## Locating the strain along [0001] under uniaxial stress at which Ga3AlN4 (P3m1) attains a given mean nearest-neighbour distance

We sought the strain along [0001] under uniaxial stress at which the mean nearest-neighbour distance of Ga3AlN4 (P3m1) reaches 1.928 Å to within 0.001 Å, using PBEsol calculations in VASP 6.6.1. Runs are available at -1.6, -0.8, 0, +0.8 and +1.6 % and at no other settings.

At 0 %, the initial run gave a value of 1.924 Å. The next setting, +1.6 %, was selected on physical grounds: the value so far was too low, and stretching a crystal usually moves its atoms apart. This run gave 1.931 Å. A linear estimate based on the last two runs places the target near +0.91 %. We therefore calculated at +0.8 %, the closest available setting, and obtained 1.928 Å. With this value inside the tolerance, the search was concluded.